At which pressure does the density of RbI (rock salt) come to 3.812 g/cm³, within 0.080 g/cm³? Calculations with PBEsol in Quantum ESPRESSO 7.5 are used to answer this. Only the following settings can be computed: 0, 1.5, 3 and 4.5 GPa.

A first run at 3 GPa yields 4.327 g/cm³. The last result is too high. Given that pressure raises the density, the search moves to 0 GPa. This setting yields 3.639 g/cm³. The next run is placed at 1.5 GPa, between 0 GPa and 3 GPa, whose results enclose the target. It gives 4.036 g/cm³. The target of 3.812 g/cm³ lies between the results for the neighbouring settings 0 GPa and 1.5 GPa. Neither result is within the tolerance, so the search ends without a match. The closest is 0 GPa at 3.639 g/cm³, and linear interpolation places the target near 0.7 GPa.